Matching a target ionisation energy within a set of films with (110) faces

For 10 films with (110) faces, the ionisation energy is computed candidate by candidate with revPBE in SIESTA until one reaches 6.7 eV within 0.2 eV. Input structures were relaxed with PBE in a separate step.

From earlier calculations, the candidates have the following band gaps:

| candidate | crystal structure | film | band gap (eV) |
|---|---|---|---|
| Sc4InN5(110) | I4/mmm | 4.6 Å | 1.065 |
| K3Na2Cl5(110) | – | 11 Å, Na at the surface | 4.181 |
| TiSiO4(110) | I4_1md | 4.4 Å | 3.313 |
| KCl(110) | – | 11 Å, K at the surface | 4.744 |
| Pb2SeS(110) | P4/mmm | 9.2 Å | 0.848 |
| SiC(110) | zinc blende | 13.9 Å, H-capped | 1.732 |
| Ca3BN3(110) | P4/mmm | 5.1 Å | 1.287 |
| TaBiO4(110) | I4_1/amd | 5.3 Å | 3.037 |
| K3Ag2Cl5(110) | – | 11 Å, Ag at the surface | 2.541 |
| LaSO(110) | Cmce | 8.2 Å | 2.045 |

Earlier results for films with (110) faces show that a larger band gap mostly accompanies a higher ionisation energy. This trend guides the choice of candidates.

The first calculation, for Pb2SeS(110), yields 4.3 eV. The value falls short of the target. K3Ag2Cl5(110), whose band gap is larger at 2.541 eV, is calculated next. It gives 6.6 eV. The crystal therefore matches the target of 6.7 eV within tolerance, after two runs.